Among 9 crystals that contain nitrogen, a crystal with a density of states at the Fermi level of 0.34 states/eV per atom, within 0.02 states/eV per atom, was sought. The density of states at the Fermi level was calculated for one candidate at a time with r2SCAN in VASP. The structures used in these calculations had previously been relaxed with PBEsol. The following table lists the known mean atomic mass of each candidate.

| candidate | structure | mean atomic mass (u) |
|---|---|---|
| WMo3N4 | P-6m2 | 65.96 |
| TaMoCN | Cm | 75.73 |
| HfN | NiAs type | 96.25 |
| TaWCN | Cm | 97.70 |
| TaNbCN | Cm | 74.97 |
| HfTiN | Pmn2_1 | 80.12 |
| Fe3NiN | Pm-3m | 48.05 |
| MoN | P6_3/mmc | 54.98 |
| TiMo3N4 | P-6m2 | 48.97 |

Earlier results for crystals that contain nitrogen show that those with a higher mean atomic mass mostly have a lower density of states at the Fermi level. This trend guided the choice of candidates.

The calculation for HfN, taken first, yields 0.26 states/eV per atom.

Too low. Moving to a lower mean atomic mass, the next candidate is TaMoCN (75.73 u), which yields 0.12 states/eV per atom.

Contrary to the expected trend, the result for TaMoCN is further from the target. The mean atomic mass is therefore not all that counts. Further candidates were calculated. To raise the result, a candidate with a lower mean atomic mass was selected: TiMo3N4, with 48.97 u. It gives 0.44 states/eV per atom.

A straight line through the last two results puts the target at a mean atomic mass of about 57.33 u. Of the remaining candidates, MoN (54.98 u) comes nearest and gives 0.34 states/eV per atom.

The result matches the target of 0.34 states/eV per atom within the tolerance, so this is the crystal sought.